Crystals of two elements: picking a crystal with the desired Debye temperature

The question is which of these 12 crystals of two elements has a Debye temperature of 428.6 K, within 20.0 K. The Debye temperature is calculated with PET-OMAD-S in UPET 0.3.1, one candidate at a time. The volume per atom of each candidate is already known from earlier calculations:

| candidate | volume per atom (Å³) |
|---|---|
| VRh8 (I4/mmm) | 13.350 |
| TaB2 (P6/mmm) | 9.035 |
| VW (CsCl type) | 14.213 |
| Cu2O (Pn-3m) | 12.568 |
| SbSe3 (P4/mmm) | 23.481 |
| Nb3W2 (Fmmm) | 16.750 |
| LuRu (CsCl type) | 17.757 |
| NiCu (R-3m) | 10.755 |
| GaP (WC type) | 17.101 |
| Rb3As (P6_3/mmc) | 41.795 |
| NbMo3 (Fm-3m) | 15.785 |
| W3Ge4 (I4/mmm) | 14.961 |

Among crystals of two elements, a larger volume per atom has mostly gone with a lower Debye temperature in earlier results, so the next candidate is chosen accordingly. The first candidate is Cu2O, with a Debye temperature of 115.5 K. The last result lies below the target. Going to a smaller volume per atom, the choice is TaB2 with 9.035 Å³, giving 605.9 K. Linearly, the last two results point to a volume per atom near 10.312 Å³. The next candidate is NiCu, whose volume per atom of 10.755 Å³ is nearest, and it gives 428.4 K. That matches the target within the tolerance, so the search stops with this crystal.